## Finding the biaxial strain in the (010) plane that gives Na2CaSnO4 (C2/m) the wanted volume per atom

The task is to find out at which biaxial strain in the (010) plane the volume per atom of Na2CaSnO4 (C2/m) equals 12.622 Å³, within 0.030 Å³, using calculations with PBEsol in VASP. For this question, the runs are limited to -1.6, -0.8, 0, +0.8 and +1.6 %. Other settings cannot be computed here.

Our first run is at 0 %. It gives 12.779 Å³. The value so far is too high. Since stretching a crystal usually gives it more volume, the next run uses -1.6 %, and it gives 12.458 Å³. A linear estimate based on the last two runs points to about -0.78 %. At -0.8 %, the nearest available setting, the result is 12.617 Å³. That is close enough to the target of 12.622 Å³, so the search stops here after three runs.